### Screening of crystals that contain tellurium for a target effective hole mass

Which of 9 crystals that contain tellurium has an effective hole mass of 0.138 mₑ, within 0.020 mₑ, is determined by calculating the effective hole mass for one candidate at a time with r2SCAN in the unnamed plane-wave code.

Values of minimum direct gap from earlier calculations are available for all candidates. They are given below.

| candidate | structure | minimum direct gap (eV) |
|---|---|---|
| K2TeCl6 | Fm-3m | 2.957 |
| Cd5Te2Se2S | R3m | 0.516 |
| La4TeSO4 | Cmmm | 2.855 |
| Cd3TeSeS | Imm2 | 0.957 |
| Tl2BiSbTe4 | C2/m | 0.468 |
| Mg2Cd2TeS3 | P3m1 | 0.843 |
| Mg2Cd2HgTe5 | R3m | 0.910 |
| GeSn4Te5 | I4 | 0.660 |
| Zn4TeSe2S | I-42m | 1.884 |

A trend is known from earlier results for crystals that contain tellurium: a larger minimum direct gap mostly goes with a larger effective hole mass. It is applied here to guide the choice.

The search starts with K2TeCl6, which gives 1.828 mₑ. With the result too high, Tl2BiSbTe4 is calculated next, as its minimum direct gap of 0.468 eV is smaller. The value obtained is 0.138 mₑ. The target of 0.138 mₑ is met, so this is the crystal that was looked for.